### Determination of the biaxial strain in the (001) plane that gives TiNbGa2 (Pmmm) a specified density

To establish the biaxial strain in the (001) plane that gives TiNbGa2 (Pmmm) a density of 7.811 g/cm³, within 0.010 g/cm³, a series of LDA calculations is run in VASP 6.6.1. Calculations are available only at -2.25, -1.5, -0.75 and 0 %.

Starting at 0 %, the calculation gives 7.694 g/cm³. The value obtained so far is too low. Since stretching a crystal usually lowers its density, the next setting is -1.5 %, which gives 7.838 g/cm³. As the target falls between the values obtained at -1.5 % and 0 %, an intermediate run is made at -0.75 %. The result is 7.768 g/cm³. Although 7.811 g/cm³ lies between the results for -1.5 % and -0.75 %, which are adjacent among the available settings, both results lie outside the tolerance. The best available setting is therefore -1.5 %, with 7.838 g/cm³. Linear interpolation between the two gives approximately -1.21 % as the point where the target would be met.